**Tuning the density of Li2AuGe (F-43m) by pressure**

Calculations with PBE in SIESTA 5.4.2 are used to find the pressure at which Li2AuGe (F-43m) attains a density of 8.047 g/cm³, to within 0.030 g/cm³. Calculations are available only at the settings 0, 1.5, 3 and 4.5 GPa.

At 4.5 GPa, the initial run gives 8.120 g/cm³. It is known that pressure raises the density. As the result so far is too high, the search moves to 1.5 GPa, where the value is 7.822 g/cm³.

The target lies between the results at 1.5 GPa and 4.5 GPa, so the next run is made at 3 GPa, between them. It gives 7.971 g/cm³. The search ends without a setting that satisfies the tolerance. The results for 3 GPa and 4.5 GPa, adjacent among the available settings, bracket the target of 8.047 g/cm³ without falling within the tolerance of it. The closest result is 8.120 g/cm³, obtained with 4.5 GPa. A straight line between the two results meets the target near 3.8 GPa.